### Maximum zone-centre phonon frequency without LO shift of SnO2 (rutile) as a function of biaxial strain in the (001) plane

Below, the biaxial strain in the (001) plane is varied for SnO2 (rutile) until its maximum zone-centre phonon frequency without LO shift lies within 1.0 cm⁻¹ of 699.1 cm⁻¹. The calculations were done in CP2K 2026.2 with PBEsol. Results can be looked up for the settings -1.5, -1, -0.5 and 0 %, but not for any intermediate setting.

Starting at 0 %, we obtain 691.4 cm⁻¹. The first run was made at an extreme setting, and the result was below the target. Only one side of the range is left to try. With -0.5 % the value is 699.4 cm⁻¹. This meets the target within the tolerance. In total the search took two runs. Between the runs, the value should pass exactly 699.1 cm⁻¹ at about -0.481 %, judging by interpolation.